Finding a crystal with a given density among crystals of two elements

There are 9 crystals of two elements to choose from. We want a density of 17.03 g/cm³, with a tolerance of 0.40 g/cm³. Quantum ESPRESSO computes one candidate at a time with PBEsol.

The following table shows the mean atomic mass for each candidate. These values are known in advance.

| candidate | structure | mean atomic mass (u) |
|---|---|---|
| CoCu5 | R-3m | 62.8 |
| Au3Pb | Cu3Au type | 199.5 |
| MoB2 | R-3m | 39.2 |
| InN | zinc blende | 64.4 |
| CuF | P6_3/mmc | 41.3 |
| In2Hg | I4/mmm | 143.4 |
| ZrS2 | P2_1/c | 51.8 |
| Mo3Si | Pm-3n | 79.0 |
| Pt2P | antifluorite | 140.4 |

The choice rests on earlier results for crystals of two elements. There, a higher mean atomic mass mostly comes with a higher density.

1. The first calculation is for MoB2. It yields 7.21 g/cm³.
2. The result lies below the target. So we move to a higher mean atomic mass. Pt2P, with 140.4 u, gives 15.20 g/cm³.
3. Too low. The next candidate needs a higher mean atomic mass. We take In2Hg, at 143.4 u. The result is 9.71 g/cm³.
4. The value for In2Hg moved further from the target. The tendency with mean atomic mass does not hold here. The search proceeds. To bring the value up, a candidate with a higher mean atomic mass is needed. Au3Pb, whose mean atomic mass is 199.5 u, gives 16.99 g/cm³.

This matches the target of 17.03 g/cm³. The crystal sought is found after four runs.